### Which pressure brings the maximum zone-centre phonon frequency without LO shift of H4CSN2 (Pnma) to its target value

Our aim was to locate the pressure at which H4CSN2 (Pnma) has a maximum zone-centre phonon frequency without LO shift of 3537.9 cm⁻¹, allowing a deviation of 1.0 cm⁻¹, and we did this through a series of r2SCAN+D3(BJ) calculations in the unnamed code. Our runs are restricted to 0, 1.5, 3 and 4.5 GPa, which means any answer must come from among these points.

At 0 GPa, the first calculation returned 3560.2 cm⁻¹. Since the first result was too high and had come from a setting at the edge of the range, every remaining candidate lay on a single side of it. The search moved to 3 GPa, and this run gave 3540.9 cm⁻¹. The last step went in the right direction but not far enough, so we continued further to 4.5 GPa, which gave 3538.5 cm⁻¹. The result matches the target of 3537.9 cm⁻¹ within the tolerance, and with three runs made the search was finished.